**Setting the lattice parameter b of TiSe5 (Cmcm) by adjusting the pressure**

Target: a lattice parameter b of 13.198 Å for TiSe5 (Cmcm), within 0.020 Å. The pressure is varied in r2SCAN+D3(BJ) runs with GPAW. Settings are limited to 0, 0.5, 1 and 1.5 GPa.

At 0 GPa, the first run gives 13.384 Å. Because pressure usually shortens the lattice parameters, a value that is too high points to 1 GPa as the next setting. It gives 13.126 Å. A straight line through the last two runs reaches the target at about 0.72 GPa. The nearest available setting, 0.5 GPa, gives 13.243 Å. The results for 0.5 GPa and 1 GPa lie on either side of the target 13.198 Å, but neither is within tolerance. The closest is 0.5 GPa at 13.243 Å. A straight line between the two results reaches the target at about 0.69 GPa.

For reference, here are all runs described above, in the order they were made:

```json
[
  {"pressure (GPa)": 0, "b (Å)": 13.384},
  {"pressure (GPa)": 1, "b (Å)": 13.126},
  {"pressure (GPa)": 0.5, "b (Å)": 13.243}
]
```